### Worked solution: matching the lattice parameter c of ZrHfO4 (P-4m2) by choice of pressure

Question: for which pressure is the lattice parameter c of ZrHfO4 (P-4m2) equal to 5.0321 Å, within 0.0060 Å? I settle it with calculations at the PBEsol level in Quantum ESPRESSO. Only the following settings can be computed: 0, 3, 6, 9 and 12 GPa.

A first run at 0 GPa yields 5.1600 Å. The result is too high. I know that pressure usually shortens the lattice parameters, so the next setting is 6 GPa. It gives 5.0892 Å. A linear estimate from the last two runs puts the target at about 10.8 GPa. I use the nearest setting, 12 GPa, and obtain 5.0317 Å. This satisfies the tolerance, so no further run is needed.